For a set of 14 crystals that contain silver, a candidate with an electron mean free path at 300 K of 5.41 nm, within 1.00 nm, was sought. The calculations were performed with the unnamed code and r2SCAN, one candidate at a time. For each candidate, the Drude plasma energy obtained in earlier calculations is summarized in the table below.

```
candidate            Drude plasma energy (eV)
Ag3Pd (Cu3Au type)                        7.4
AlAg5 (P-62m)                             7.6
Ag3Au (I4/mmm)                            8.4
InAg2Au (P4/mmm)                          8.5
SrAg2Ge2 (I4/mmm)                         5.3
GaAgPtRu (F-43m)                          5.2
TiCu4Ag (F-43m)                           3.7
AlAg (P3m1)                               6.6
CuAg3 (Cu3Au type)                        8.7
SrGa2Ag3 (P6/mmm)                         5.3
CuAg3 (I4/mmm)                            9.0
NaAg2 (cubic Laves)                       6.1
MgScAg2 (Heusler)                         5.5
Cu2Ag (cubic Laves)                       7.0
```

Earlier results for crystals that contain silver show that those with a higher Drude plasma energy mostly have a longer electron mean free path at 300 K. This trend was used to guide the choice of candidates.

A value of 49.35 nm was obtained for the first candidate, Ag3Pd.

As the value was too high, TiCu4Ag was taken next because of its lower Drude plasma energy of 3.7 eV. A value of 2.22 nm was obtained.

As the value was too low, GaAgPtRu was taken next because of its higher Drude plasma energy of 5.2 eV. A value of 4.93 nm was obtained.

Agreement within the tolerance was thereby obtained, and the search among the crystals was ended after three runs.